At what strain along [100] under uniaxial stress is the minimum direct gap of K2TaNbO6 (P4mm) equal to 2.355 eV, within 0.005 eV? PBE calculations in GPAW give the answer. Calculations can be done at -1.5, -0.75, 0, +0.75 and +1.5 % and at no other setting.

The search starts at 0 %, with a result of 2.397 eV. That is too high, and one run does not show which way to go. A second run at +1.5 % gives 2.314 eV. A linear estimate from the last two runs puts the target near +0.76 %. The closest setting, +0.75 %, gives 2.358 eV. At +0.75 % the result is 2.358 eV, which meets the target of 2.355 eV after three runs.